### Locating a target density of states near the Fermi level within crystals of space group I4/mmm that contain phosphorus

Target: density of states near the Fermi level of 0.64 states/eV per atom, tolerance 0.02 states/eV per atom. Candidates: 8 crystals of space group I4/mmm that contain phosphorus. Method: PBEsol. Program: SIESTA. Calculations are made one candidate at a time.

Earlier calculations give the following values of volume per atom for the candidates.

```
candidate  volume per atom (Å³)
CaCu2P2                   15.22
CsMn2P2                   20.35
ScCu2PS2                  17.98
YAu2P2                    18.30
CaPd2P2                   16.38
YAg2P2                    18.04
CsV2P2                    22.15
Ti4CdP4S                  18.45
```

For crystals of space group I4/mmm that contain phosphorus, earlier results indicate that volume per atom and density of states near the Fermi level mostly rise together: a larger volume per atom goes with a higher density of states near the Fermi level. This relation is used to select candidates.

Starting with YAg2P2, the calculation yields a density of states near the Fermi level of 0.38 states/eV per atom.

The value is too low. CsV2P2, with its larger volume per atom of 22.15 Å³, is calculated next and yields 0.89 states/eV per atom.

The two most recent results, on a straight line, reach the target at a volume per atom of approximately 20.14 Å³. Calculated next: CsMn2P2 (20.35 Å³), with 0.65 states/eV per atom.

This crystal meets the criterion, which concludes the search.